## Screening crystals that contain magnesium by band gap

We now seek, among 12 crystals that contain magnesium, a crystal with a band gap of 7.82 eV, allowing 0.20 eV. The band gap is obtained with r2SCAN in GPAW 26.7.0 for one candidate after another. The crystal structures had been relaxed beforehand with another method, PBE.

The following table lists the known mean atomic mass of every candidate.

| candidate | mean atomic mass (u) |
|---|---|
| MgInNi2 (Heusler) | 64 |
| MgZnO2 (Cmmm) | 30 |
| MgCdCo4O8 (F-43m) | 36 |
| MgCdTe2 (P3m1) | 98 |
| Mg2ZrHfO6 (R3) | 41 |
| MgF2 (Pa-3) | 21 |
| YMgGaO4 (I4mm) | 35 |
| MgZnRh4O8 (F-43m) | 45 |
| SrMgTaAlO6 (F-43m) | 42 |
| MgCd2Te2Se (P3m1) | 97 |
| MgIn2SiO6 (P-6m2) | 38 |
| K2MgZnF6 (Fm-3m) | 28 |

Earlier results for crystals that contain magnesium show that those with a higher mean atomic mass mostly have a smaller band gap. This guides the choice of the next candidate.

First we calculate MgIn2SiO6, which gives 0.71 eV.

Since the value is too low, the next candidate is K2MgZnF6, with a lower mean atomic mass of 28 u. Its result is 6.29 eV.

By a linear estimate the target should lie at a mean atomic mass of about 25 u. No remaining candidate is closer than MgF2, at 21 u, and its result is 7.73 eV.

With this, the crystal that matches the target of 7.82 eV has been found.